This search looks for the share of Ga replaced by Al at which ZnGa4CdO8 (C2/m) reaches a lattice parameter c of 5.9536 Å, within 0.0100 Å. I ran the calculations with PBE in VASP 6.6.1. I can only run calculations at the following settings: 0, 25, 50, 75 and 100 %.

At 75 %, the first result was 5.8514 Å.

The value is below the target. To find the direction, I tried 100 %, which gave 5.8022 Å.

From a straight line through the last two runs I expected the target near 23 %. The run at 25 %, the nearest setting, gave 5.9494 Å.

With 5.9494 Å at 25 %, the target of 5.9536 Å is met after three runs.

The table below lists all runs described above in the order in which I made them.

```
share replaced (%)   c (Å)
75                  5.8514
100                 5.8022
25                  5.9494
```